Finding the biaxial strain in the (0001) plane that gives Pt2Rh (CdI2 type) a target density

Calculations with CHGNet 0.3.0 in the chgnet package are used to find out at which biaxial strain in the (0001) plane the density of Pt2Rh (CdI2 type) equals 17.59 g/cm³, to within 0.02 g/cm³. Calculations are possible at 0, +0.75, +1.5 and +2.25 %. Settings in between these values are not covered.

The search starts at 0 %, where the result is 17.90 g/cm³. So far the value is too high. It is known that stretching a crystal usually lowers its density, and this points to +0.75 % as the next setting. The run there returns 17.80 g/cm³. A linear estimate from the last two results places the target near +2.33 %. The next run is therefore at +2.25 %, the closest setting available, and it gives 17.59 g/cm³. At +2.25 % the value is 17.59 g/cm³, which is within the tolerance. The search is complete after three runs.